## Mean nearest-neighbour distance of Si2GeSn (P-4m2) as a function of biaxial strain in the (001) plane

This memo describes a search for the biaxial strain in the (001) plane at which Si2GeSn (P-4m2) has a mean nearest-neighbour distance of 2.4659 Å, with a tolerance of 0.0010 Å. The calculations use PBEsol in Quantum ESPRESSO 7.5. Only the following settings can be evaluated: -1.5, -1, -0.5 and 0 %.

At 0 %, the initial run gives 2.4682 Å. With the result too high, the next setting is chosen on the side indicated by physics: stretching a crystal usually moves its atoms apart. The run at −0.5 % returns 2.4630 Å. The search ends without a setting that satisfies the tolerance. Between the adjacent settings −0.5 % and 0 % the result crosses 2.4659 Å, but neither value is close enough. Of the two, 0 % comes closest with 2.4682 Å. Interpolating linearly, the target would be reached at about −0.22 %.